**Picking a crystal from crystals that contain barium by its elastic constant C12**

Calculations with MACE-MPA-0 in MACE 0.3.16, one candidate at a time, are used to find which of 13 crystals that contain barium has an elastic constant C12 of 34.8 GPa, allowing 4.0 GPa.

Each candidate's formation energy has been calculated before, and those values are collected below.

```json
[
  {"candidate": "BaSr2Ru3O9", "structure": "P4/mmm", "formation energy (eV/atom)": -1.8807},
  {"candidate": "Ba2TiTaO6", "structure": "Fm-3m", "formation energy (eV/atom)": -3.1652},
  {"candidate": "BaLi2MgAs2O8", "structure": "P-3", "formation energy (eV/atom)": -2.2043},
  {"candidate": "BaSrCd4As4", "structure": "P-3m1", "formation energy (eV/atom)": -0.6390},
  {"candidate": "BaTiNi2Sb2", "structure": "R3m", "formation energy (eV/atom)": -0.6064},
  {"candidate": "BaAlInO4", "structure": "R3m", "formation energy (eV/atom)": -2.2602},
  {"candidate": "BaSrNb2O6", "structure": "Fm-3m", "formation energy (eV/atom)": -2.9088},
  {"candidate": "BaNbO3", "structure": "cubic perovskite", "formation energy (eV/atom)": -2.9136},
  {"candidate": "BaSnTe2", "structure": "R-3m", "formation energy (eV/atom)": -1.0020},
  {"candidate": "Ba3ZrHf2O9", "structure": "P4/mmm", "formation energy (eV/atom)": -3.4775},
  {"candidate": "BaCaCu2Se4", "structure": "P4/mmm", "formation energy (eV/atom)": -0.9666},
  {"candidate": "BaAl2PbO6", "structure": "P4/mmm", "formation energy (eV/atom)": -2.3053},
  {"candidate": "BaSrBiSb5", "structure": "P4/mmm", "formation energy (eV/atom)": -0.4214}
]
```

For crystals that contain barium, previous calculations show that those with a higher formation energy usually have a lower elastic constant C12, and the search makes use of this trend. For BaLi2MgAs2O8, the first crystal tried, the result is 53.8 GPa. That is too high, so the next candidate should have a higher formation energy: BaSr2Ru3O9, with -1.8807 eV/atom. It gives 135.9 GPa. With BaSr2Ru3O9, the value went the wrong way, which shows that the formation energy is not the only thing that matters. Even so, the search carries on. Being too high, the result points towards a higher formation energy, so BaSrBiSb5 is tried next. Its formation energy is -0.4214 eV/atom, and it yields 38.5 GPa. The result sits close enough to the target to settle the matter, and the search ends with this crystal after three runs.